This exercise looks for a minimum optical phonon frequency of 94 cm⁻¹, within 7 cm⁻¹, among 12 crystals of three elements. Candidates are run one after the other with PW91 in SIESTA. Previous calculations provide the volume per atom of each candidate. The table lists them.

| candidate | volume per atom (Å³) |
|---|---|
| Lu2MgAl (Heusler) | 23.2 |
| MgSiO3 (R-3) | 9.1 |
| BaZrO3 (cubic perovskite) | 15.2 |
| AlRu2Mo (Heusler) | 14.4 |
| K2NiO2 (I4/mmm) | 20.2 |
| BaSnO3 (cubic perovskite) | 14.9 |
| MgAlIr2 (Heusler) | 14.3 |
| YSc2N3 (I4/mmm) | 12.7 |
| HfNiSi (half-Heusler) | 16.2 |
| AlInBi2 (Amm2) | 29.1 |
| MgHg2N2 (P-3m1) | 14.5 |
| KNbO3 (R3m) | 13.3 |

Within crystals of three elements, earlier results show that the minimum optical phonon frequency is mostly lower when the volume per atom is larger. Candidates are chosen with this in mind.

The first candidate is BaSnO3. Its minimum optical phonon frequency comes out as 121 cm⁻¹.

This is too high, so the next candidate has a larger volume per atom: BaZrO3, with 15.2 Å³. It gives 99 cm⁻¹.

This crystal is the one that was looked for, and the search ends.